**Finding the shear strain between [110] and [001] that gives Mn2AsCl (P4mm) a chosen mean nearest-neighbour distance**

For Mn2AsCl (P4mm), the task is to find the shear strain between [110] and [001] at which the mean nearest-neighbour distance equals 2.4231 Å to within 0.0006 Å. The runs below are rev-vdW-DF2 calculations done in VASP. Calculations are available at 0, +1.5, +3 and +4.5 % and at no other settings.

The first run, at 0 %, gives 2.4270 Å. The first run used a setting at one end of the range, and its value came out too high. Only settings on one side remain, so the next run uses +3 %. It gives 2.4217 Å.

Since the results at 0 % and +3 % lie on either side of the target, we try +1.5 %, which lies between them. This gives 2.4247 Å. Here the search stops without success. The results for the neighbouring settings +1.5 % and +3 % fall on opposite sides of 2.4231 Å, and both miss the tolerance. The closer one is +3 %, at 2.4217 Å. A straight-line estimate between them gives about +2.3 %.